The search covers 9 crystals of space group P-1, and ends when a candidate with a transverse speed of sound of 5.047 km/s, within 0.070 km/s, is found. Each rigid-ion Morse calculation is done in LAMMPS 22 Jul 2025. Previously calculated values of the volume per atom are as follows for each candidate.

| candidate | volume per atom (Å³) |
|---|---|
| ZnGe2O5 | 10.6 |
| ZrGe2SnO8 | 10.1 |
| MgGe2O5 | 10.5 |
| ZrTiSiSnO8 | 10.8 |
| BaGe2O5 | 12.5 |
| Si2GeSnO8 | 9.5 |
| ZrSi2GeO8 | 9.6 |
| Li4GeO4 | 10.3 |
| Ti2GeSnO8 | 10.5 |

Among crystals of space group P-1, a larger volume per atom has mostly gone with a lower transverse speed of sound in earlier results. The search uses this to pick the next candidate.

1. ZrGe2SnO8 is tried first and gives 4.442 km/s.
2. As the result is too low, the search moves to a smaller volume per atom, choosing Si2GeSnO8 (9.5 Å³). This gives 5.009 km/s.

This crystal is therefore the one that was looked for, and no further candidates need checking.